The target is a band gap of 6.666 eV for SiO2 (Fd-3m), within 0.200 eV. We calculate with MVS in VASP 6.6.1 to locate the share of Si replaced by Sn that gives it. We take the crystal structures as relaxed with r2SCAN and do not relax them again. Runs are available at 0, 25, 50, 75 and 100 % and at no other setting.

At 25 %, the first calculation yields 4.836 eV. The result is too low. One point does not fix the direction, so we test 75 %, which yields 3.317 eV.

The wrong direction, then. A run on the other side, at 0 %, returns 6.613 eV. With this the search reaches 6.666 eV within the tolerance and stops.